Which share of Br replaced by I gives CsPbBr3 (cubic perovskite) a band gap of 2.162 eV within 0.020 eV? Runs with HSE06 in VASP 6.6.1 answer this. Before these calculations, all structures were relaxed with r2SCAN. Of all settings, only 0, 16.7, 66.7, 83.3 and 100 % can be used for runs.

At 100 % the value is 1.928 eV. With the value from the extreme setting too low, the search moves inward to 83.3 %, which gives 1.953 eV. The step helped but not enough. Continuing to 66.7 % gives 1.969 eV.

Still short of the target after a step the right way. At 16.7 %, further on, the result is 2.163 eV. The search is complete after four runs, as this result lies within tolerance. Interpolation between runs puts exactly 2.162 eV at about 17.0 %.